For 10 crystals that contain gallium, the aim is to find one with a mean nearest-neighbour distance of 2.2538 Å (tolerance 0.0200 Å). The mean nearest-neighbour distance was obtained one candidate at a time, using PET-OMat-S in UPET 0.3.1. The mean atomic mass is already known for every candidate and is listed below.

```
candidate             mean atomic mass (u)
Ga2In2Sb3As (Cm)                     101.2
AlGaIn2As2P2 (Pmm2)                   67.3
ScAlGa2N4 (R3m)                       33.4
Ga3InAs4 (P3m1)                       78.0
Ga2SbAs (P-4m2)                       84.0
Ga4Ni (I4/mmm)                        67.5
Al2Ga3P4N (R3m)                       40.1
AlGa3Sb2P2 (Pmm2)                     67.7
Ga4In2As3N3 (Cm)                      64.6
GaInCd4Ag2Se8 (Amm2)                  92.6
```

Earlier results for crystals that contain gallium indicate that those with a higher mean atomic mass mostly have a larger mean nearest-neighbour distance, and the choice was guided by this.

1. The first candidate is Ga4Ni, for which a mean nearest-neighbour distance of 2.4560 Å is obtained.
2. This is too high, so a crystal with a lower mean atomic mass is taken next: Al2Ga3P4N, with a mean atomic mass of 40.1 u. It gives 2.2430 Å.

This crystal is thus the one that was sought, found after two runs.